## Matching a target net spin moment per atom within films with (100) faces

Task: among 16 films with (100) faces, find one with a net spin moment per atom of 2.1 μB, within 0.1 μB. I compute one candidate at a time, using PBEsol in GPAW.

I start from the densities of states near the Fermi level calculated earlier for each candidate.

| candidate | crystal structure | film | DOS within 0.2 eV of the Fermi level (states/eV per atom) |
|---|---|---|---|
| MnFeB2(100) | Pmn2_1 | 4.4 Å | 0.6 |
| LaFeGe3(100) | I4mm | 6.5 Å | 0.8 |
| VRh2Sn(100) | I4/mmm | 4.0 Å | 1.0 |
| TaCrO4(100) | Cmmm | 9.7 Å | 0.4 |
| CsFe2SiAs(100) | I4mm | 3.7 Å | 1.1 |
| VMnAs(100) | P4/nmm | 7.1 Å | 0.9 |
| FeCo8(100) | I4/mmm | 11.1 Å | 1.1 |
| TiVO4(100) | P-42_1m | 4.6 Å | 0.4 |
| FeCo2WP2(100) | Pmn2_1 | 3.6 Å | 1.0 |
| MnFeNi2(100) | I-4m2 | 3.5 Å | 1.2 |
| FeNi3(100) | Pmmn | 4.0 Å | 1.3 |
| TaVO4(100) | Cmmm | 9.8 Å | 0.4 |
| VO2(100) | rutile | 9.1 Å | 0.4 |
| FeCo4(100) | C2/m | 3.6 Å | 1.1 |
| MnFeGe2(100) | P2_1 | 13.9 Å | 0.7 |
| Fe2CoNi(100) | Pmma | 3.5 Å | 1.4 |

Among films with (100) faces, a higher density of states near the Fermi level has mostly gone with a larger net spin moment per atom in earlier results. This guides my choice. First candidate: FeCo4(100). Result: 1.9 μB. That is below the target. Next is MnFeNi2(100), with a higher density of states near the Fermi level of 1.2 states/eV per atom. Result: 2.1 μB. This is the crystal I was looking for.